Finding a crystal with a given formation energy among crystals that contain niobium

Which of 12 crystals that contain niobium has a formation energy of −0.60 eV/atom, to within 0.10 eV/atom? Calculations with PBEsol in GPAW 26.7.0, one candidate at a time, answer this.

The mean nearest-neighbour distance of each candidate is already known from earlier calculations and is listed below.

```
candidate,structure,mean nearest-neighbour distance (Å)
NbCrSe2O10,P4,1.713
NbV2C,Cmcm,2.233
ScNbN2Cl2,P-6m2,2.125
SrTaNb2O6,Amm2,2.036
TiNb2PdSi4,Pm,2.525
TiTaNbCo9,P4mm,2.514
NbVO5,Cm,1.758
SrZrNbPbO6,P2/m,2.148
YNbO4,P2/c,1.958
Nb6AlPb,Pm-3,2.610
TaNb2AsO10,Pm,1.832
YNbBe2Si2,P-3m1,2.365
```

For crystals that contain niobium, previous results suggest that the formation energy is usually higher when the mean nearest-neighbour distance is larger. This steers the search.

A first calculation, for YNbO4, yields a formation energy of −3.28 eV/atom. The result is too low. Choosing a larger mean nearest-neighbour distance, we take Nb6AlPb, whose mean nearest-neighbour distance is 2.610 Å, and get −0.07 eV/atom. The last two results, taken on a straight line, reach the target at a mean nearest-neighbour distance of approximately 2.502 Å. The candidate closest to this value is TiTaNbCo9 (2.514 Å), for which the result is −0.26 eV/atom. The linear estimate from the last two results is a mean nearest-neighbour distance of about 2.342 Å. The closest remaining candidate is YNbBe2Si2, at 2.365 Å, which gives −0.60 eV/atom. This is the crystal we were looking for, so the search ends here.